# Finding the strain along a shortest lattice vector under uniaxial stress that gives InAgI2 (single layer) a set ionisation energy

The task is to set the strain along a shortest lattice vector under uniaxial stress so that the ionisation energy of InAgI2 (single layer) is 5.645 eV, give or take 0.003 eV. We use LAK calculations in VASP 6.6.1. Before these calculations, the structures had been relaxed with a different method, PBE. Only the following settings are possible for the runs: -1.6, -0.8, 0, +0.8 and +1.6 %.

We start at 0 %. The result is 5.688 eV. This is too high. One run does not show which way to go. So we make a second run at +0.8 %. It gives 5.710 eV. We draw a straight line through the last two results. It meets the target at about -1.56 %. So we run at -1.6 %, the closest available setting, and get 5.637 eV. One of the runs at -1.6 % and 0 % is too high and one is too low. So we choose -0.8 %, between them. The result is 5.654 eV. Between -1.6 % and -0.8 % there is no other setting. The target of 5.645 eV lies between their results, but neither is within the tolerance. The closest is -1.6 %, with 5.637 eV. A linear estimate gives about -1.22 %.